Density of FeNi3 (Cu3Au type) as a function of strain along [110] under uniaxial stress

At which strain along [110] under uniaxial stress does the density of FeNi3 (Cu3Au type) come to 8.594 g/cm³, within 0.007 g/cm³? Calculations with HSE06 in the unnamed code give the answer. Calculations are available only at the following settings: -3, -2, -1 and 0 %.

Starting at 0 %, we obtain 8.550 g/cm³. At this point the result is too low. It is known that stretching a crystal usually lowers its density. The search therefore continues with -1 %, and the value becomes 8.592 g/cm³. The result lies within the tolerance, and no further runs are needed.